Locating the pressure at which HfTiPb2O6 (P4/mmm) attains a given lattice parameter a

The aim here is to find the pressure for which HfTiPb2O6 (P4/mmm) has a lattice parameter a of 4.0309 Å, within 0.0020 Å, using PBEsol calculations in VASP 6.6.1. Runs are limited to 0, 1.5, 3, 4.5 and 6 GPa, and no intermediate settings are available.

The first run, at 0 GPa, gives 4.0351 Å. Physically, pressure usually shortens the lattice parameters. As the value so far is too high, the next run was made with 3 GPa, which yields 4.0137 Å. The runs at 0 GPa and 3 GPa fall on either side of the target, so we continue at 1.5 GPa, between them, and find 4.0243 Å. The settings 0 GPa and 1.5 GPa are neighbours, and their results bracket the target of 4.0309 Å. Neither result is within the tolerance, so no setting satisfies the search. The best available is 0 GPa, which gives 4.0351 Å, while a linear estimate places the target at about 0.6 GPa.

The following table collects all of these runs in the sequence in which they were performed.

```
pressure (GPa)   a (Å)
0               4.0351
3               4.0137
1.5             4.0243
```